# Searching crystals that contain barium for a target effective hole mass

Which of 10 crystals that contain barium has an effective hole mass of 1.199 mₑ, within 0.040 mₑ? We calculate the effective hole mass for one candidate at a time with LDA in VASP. The geometries used here come from earlier relaxations with r2SCAN.

The table below lists the minimum direct gap of each candidate from earlier calculations.

```
candidate      structure  minimum direct gap (eV)
BaCaTi2O6           Amm2                      2.3
BaSrTi2O6           Pmm2                      2.0
BaYSe2F           P4/mmm                      1.6
BaZr2PbO6          I-42m                      3.3
Ba2TaAsO6          Fm-3m                      2.3
Ba2CdGe2O7       P-42_1m                      3.0
BaSrCa2Sb2O         I4mm                      0.6
Ba2CdSe2F2         P-4m2                      1.7
BaSrAs2O6             Cm                      1.9
Ba4Y2ScInSe10         Cm                      1.3
```

Earlier results for crystals that contain barium suggest a rule. Those with a larger minimum direct gap mostly show a larger effective hole mass, and this steers the choice. The search begins with Ba2TaAsO6, which gives 0.335 mₑ. We need a higher value and therefore a larger minimum direct gap. The next candidate, BaZr2PbO6 (3.3 eV), yields 1.175 mₑ. The result matches the target of 1.199 mₑ, so this is the crystal sought. The search ends after two runs.